The task is to find the pressure at which TaNbC2 (P-6m2) has a volume per atom of 12.4 Å³, to within 0.1 Å³. Calculations with PET-OMAD-S, run in UPET, are used for this. The admissible settings are 0, 5, 10 and 20 GPa, and no values between them are computed.

We begin at 0 GPa, which yields 12.9 Å³. So far the value is too high. It is known that pressure lowers the volume per atom. The search therefore moves to 10 GPa, with the result 12.4 Å³. This meets the target of 12.4 Å³ within the tolerance. The search is complete.